At which share of S replaced by Se does the mean nearest-neighbour distance of VCu3S4 (P-43m) reach 2.3024 Å, within 0.0060 Å? I answer this question with PBE calculations in VASP 6.6.1. I can only run the calculation at the following settings: 0, 25, 50, 75 and 100 %.

The first run, at 50 %, gives 2.2840 Å. The value is too low. With only one run I cannot tell in which direction to move, so I try 25 % next and obtain 2.2647 Å. The linear estimate from the last two runs puts the target at about 74 %. The nearest setting I can use is 75 %, and there I get 2.2997 Å. This is within the tolerance, so the search ends here.